Adjusting the biaxial strain in the (010) plane to reach a required volume per atom of AlGaAsP (Pmm2)

The question is at which biaxial strain in the (010) plane the volume per atom of AlGaAsP (Pmm2) reaches 21.663 Å³, within 0.070 Å³. This is answered by calculations with PBE in VASP. Calculations can be carried out at -2.4, -1.2, 0, +1.2 and +2.4 % only.

Starting at 0 %, the result is 22.190 Å³. The value so far is too high. Since stretching a crystal usually gives it more volume, the next run uses -1.2 %, which gives 21.809 Å³. The last step went the right way but not far enough, so -2.4 % is tried next. It gives 21.445 Å³. Neither -2.4 % nor -1.2 % gives a result within tolerance, although the target of 21.663 Å³ lies between them and no setting exists in between. The nearer of the two is -1.2 %, at 21.809 Å³. Interpolating linearly, the target would be reached at about -1.7 %.